## Tuning the density of WMo2Si6 (C222) through the biaxial strain in the (010) plane

Which biaxial strain in the (010) plane puts the density of WMo2Si6 (C222) at 7.736 g/cm³, allowing 0.020 g/cm³ either way? Runs with PBEsol in VASP 6.6.1 provide the answer. Runs were possible at a fixed set of values, namely -1.5, -0.75, 0, +0.75 and +1.5 %.

The search begins at 0 %, which gives 7.568 g/cm³. The result is too low. Basic physics says that stretching a crystal usually lowers its density. This makes −0.75 % the sensible next setting. It returns 7.653 g/cm³. A straight line through the last two runs reaches the target at about −1.48 %. The nearest available setting is −1.5 %, which gives 7.738 g/cm³. The value falls within the tolerance. With three runs, the search is complete.

The runs are gathered in the table that follows. Their order matches the order in which they were made.

| strain (%) | density (g/cm³) |
|---|---|
| 0 | 7.568 |
| −0.75 | 7.653 |
| −1.5 | 7.738 |